Setting the volume per atom of ScGaN2 (P3m1) by varying the biaxial strain in the (0001) plane

Calculations with MACE-MPA-0 in MACE 0.3.16 are used to find the biaxial strain in the (0001) plane at which the volume per atom of ScGaN2 (P3m1) equals 13.247 Å³ within 0.030 Å³. The choice is limited to -2, -1, 0, +1 and +2 %, since calculations are possible at these settings and at no others.

Starting at 0 %, the result is 13.089 Å³. It is known that stretching a crystal usually gives it more volume. Because the current value is too low, the next run used +2 % and obtained 13.351 Å³. A linear estimate puts the target at roughly +1.2 %, so the next run is at +1 %, the closest setting. It gives 13.230 Å³. Since the result is within the tolerance, the search ends.